At which strain along [0001] under uniaxial stress does the volume per atom of In6SbAs5 (P3m1) reach 29.692 Å³, within 0.020 Å³? We answer this with PBE+D3(BJ) calculations in CP2K 2026.2. The choice is limited to -3, -2, -1 and 0 %. A run at a setting in between is not possible.

At 0 %, the first run gives 29.845 Å³. So far the result is too high. Because stretching a crystal usually gives it more volume, the next setting is -2 %. It gives 29.545 Å³. A straight line through the last two runs reaches the target at about -1.0 %. The nearest available setting is -1 %. It gives 29.693 Å³. The result lies within the tolerance of the target value. We stop.